We asked at which biaxial strain in the (0001) plane the mean nearest-neighbour distance of BiSb3Te4Se2 (R3m) reaches 2.96 Å, to within 0.01 Å, and answered this with PBE+D3(BJ) calculations in VASP. Only the settings -4.5, -3, -1.5 and 0 % are accessible in these calculations.

Starting at 0 %, we obtain 3.00 Å. Our value is too high. We know that stretching a crystal usually moves its atoms apart, so the next setting to try is -3 %, and it yields 2.98 Å.

Moving in the same direction, but further, to -4.5 %, gives 2.96 Å. This value is close enough to the target of 2.96 Å, and no further runs are needed.